### Locating a crystal with a chosen bulk modulus among crystals that contain scandium

Aim of this experiment: find, among 13 crystals that contain scandium, one with a bulk modulus of 170 GPa (tolerance 5 GPa). Method: PET-OMat-S in UPET 0.3.1, one candidate after the other. The table below lists the mean nearest-neighbour distance of each candidate, known from earlier calculations.

| candidate | structure | mean nearest-neighbour distance (Å) |
|---|---|---|
| Sc2Al2GaInN6 | P1 | 2.0954 |
| Sc2AlInN4 | Cmmm | 2.1829 |
| YSc4N5 | R-3m | 2.2897 |
| Lu2Sc6CN | Fm-3m | 2.5086 |
| Sc2BiP | P6_3/mmc | 2.7361 |
| ScAl2InN4 | Ama2 | 1.9598 |
| Sc2AlGaN4 | P-1 | 2.1180 |
| YSc3InN5 | Cmmm | 2.2694 |
| ScNi6C2S2 | Pm | 1.9834 |
| ScAlAsP | Pmn2_1 | 2.4482 |
| YScN2 | P4/mmm | 2.3594 |
| YScPb | I4/mmm | 3.1447 |
| Sc2BiP | R-3m | 2.7394 |

Previous results for crystals that contain scandium suggest a rule we can use here: a larger mean nearest-neighbour distance mostly comes with a lower bulk modulus. We pick candidates accordingly.

We start with Sc2Al2GaInN6 and obtain a bulk modulus of 186 GPa. The value exceeds the target. A candidate with a larger mean nearest-neighbour distance is Sc2AlInN4 (2.1829 Å), and its result is 193 GPa. Against expectation, the value for Sc2AlInN4 moved away from the target. We keep in mind that the mean nearest-neighbour distance is only a rough guide and carry on. We are above the target and go to a larger mean nearest-neighbour distance: the calculation for YSc4N5, with a mean nearest-neighbour distance of 2.2897 Å, yields 184 GPa. Linear estimate from the last two points: a mean nearest-neighbour distance of about 2.4558 Å. The closest remaining candidate is ScAlAsP, at 2.4482 Å, and it yields 63 GPa. The result is below the target. We therefore choose a candidate with a smaller mean nearest-neighbour distance, namely YScN2 (2.3594 Å), and obtain 170 GPa. This crystal is therefore the one we were looking for, and the search ends after five runs.